The aim here is to find the pressure at which the mean nearest-neighbour distance of Ga7Te10 (R32) reaches 2.5396 Å, within 0.0030 Å. This is done with calculations using r2SCAN in VASP. It should be kept in mind that runs are possible only at 0, 2, 4, 6 and 8 GPa.

At 0 GPa, the first calculation gives 2.6059 Å. The current result is too high. From physics it is known that pressure usually brings the atoms closer together. Following this, the next run used 4 GPa and gave 2.5651 Å. A straight line through the last two runs reaches the target at about 6.5 GPa. The nearest setting available is 6 GPa, which gives 2.5493 Å. A linear estimate from the last two runs gives about 7.2 GPa. The next run is therefore made at 8 GPa, the nearest available setting, and gives 2.5341 Å. No setting gives a result within the tolerance. The settings 6 GPa and 8 GPa are next to each other, and the target of 2.5396 Å falls between their results. Of the two, 8 GPa comes closest with 2.5341 Å, and a linear interpolation places the target at roughly 7.3 GPa.